For GaAlP2 (P3m1), find the thickness of a film with (11-20) faces at which the ionisation energy comes to 5.850 eV within 0.010 eV. Each run is a calculation with r2SCAN in VASP. Only the following settings are available: 3.8, 5.8, 7.7 and 9.6 Å.

A first calculation at 3.8 Å yields 6.090 eV. Result of the first run: too high, at an extreme setting. That leaves the settings on one side only. Next: 7.7 Å, which gives 5.933 eV.

The value moved toward the target without reaching it. Going further, to 9.6 Å, gives 5.856 eV. Here the result meets the target of 5.850 eV within the tolerance, and the search is finished.